Among 14 crystals of three elements, I searched for one whose maximum zone-centre phonon frequency without LO shift is 474.39 cm⁻¹ to within 30.00 cm⁻¹. Each candidate was calculated separately with PBEsol in VASP. The table below gives the volume per atom of each candidate, taken from earlier calculations.

```json
[
  {"candidate": "Ga4SbAs3 (P-43m)", "volume per atom (Å³)": 24.12},
  {"candidate": "YbPd2Pb2 (I4/mmm)", "volume per atom (Å³)": 24.22},
  {"candidate": "Na7AgO4 (R-3m)", "volume per atom (Å³)": 20.19},
  {"candidate": "LiOsO3 (R3c)", "volume per atom (Å³)": 9.74},
  {"candidate": "CoCuSn2 (P-3m1)", "volume per atom (Å³)": 17.28},
  {"candidate": "Sr2IN (R-3m)", "volume per atom (Å³)": 26.17},
  {"candidate": "Rb2PdBr6 (Fm-3m)", "volume per atom (Å³)": 30.51},
  {"candidate": "SiCO4 (Cmmm)", "volume per atom (Å³)": 7.43},
  {"candidate": "BaPbBr6 (R-3m)", "volume per atom (Å³)": 34.22},
  {"candidate": "AlGa2As3 (I-4m2)", "volume per atom (Å³)": 22.79},
  {"candidate": "Co3PbN (Pm-3m)", "volume per atom (Å³)": 11.49},
  {"candidate": "NaSrP (P-62m)", "volume per atom (Å³)": 24.75},
  {"candidate": "GaNO4 (I-4)", "volume per atom (Å³)": 11.07},
  {"candidate": "ZrCo3B2 (P6/mmm)", "volume per atom (Å³)": 10.02}
]
```

I guide the choice by a trend seen in earlier results for crystals of three elements: those with a larger volume per atom mostly have a lower maximum zone-centre phonon frequency without LO shift.

Starting candidate: YbPd2Pb2, result 169.57 cm⁻¹.

Since the value falls short of the target, I took CoCuSn2, whose volume per atom is smaller at 17.28 Å³. The result was 249.01 cm⁻¹.

The result is below the target. Next came ZrCo3B2, with a smaller volume per atom of 10.02 Å³, which gave 678.45 cm⁻¹.

A straight line through the last two results puts the target at a volume per atom of about 13.47 Å³. Of the remaining candidates, Co3PbN comes nearest (11.49 Å³), and it gave 478.06 cm⁻¹.

This is the crystal the search was meant to find, and no further candidates need checking.